Search among crystals of space group Cm for a crystal with a prescribed density

Calculations with UPET at the PET-OMat-S+D3(BJ) level were carried out candidate by candidate to find which of 8 crystals of space group Cm has a density of 5.33 g/cm³ within 0.09 g/cm³. The table below gives the known mean atomic mass for all candidates.

| candidate | mean atomic mass (u) |
|---|---|
| W4SeS7 | 86.6 |
| Mg3Zn5O8 | 33.0 |
| GaIn5Se5S | 89.2 |
| Sn3SeS5 | 66.2 |
| MnZnTe2 | 93.9 |
| Al5Ga3Sb8 | 82.4 |
| BiSb3Te3S3 | 105.3 |
| Mo3TeSe4S | 84.8 |

For crystals of space group Cm, earlier results indicate that the density is mostly higher where the mean atomic mass is higher. We use this to guide the choice.

The search starts with BiSb3Te3S3, which yields a density of 6.24 g/cm³. The value lies above the target, and the next candidate, GaIn5Se5S, has a lower mean atomic mass of 89.2 u. It yields 5.28 g/cm³. The search therefore ends with this crystal, which is the one that was sought.